The strain along [001] under uniaxial stress at which LiBiTeSe (Pmn2_1) attains a given band gap

The question is at which strain along [001] under uniaxial stress the band gap of LiBiTeSe (Pmn2_1) reaches 0.894 eV, within 0.009 eV. Calculations with LDA in GPAW answer it. The calculations start from structures relaxed earlier with PBEsol. Runs could be performed at 0, +1, +2 and +3 % and at no other settings.

The first run, at +1 %, gives 0.812 eV. This is too low, and a single run does not show which way to go, so a second run is made at +2 %. It gives 0.897 eV. The result meets the target of 0.894 eV within the tolerance, so the search stops here.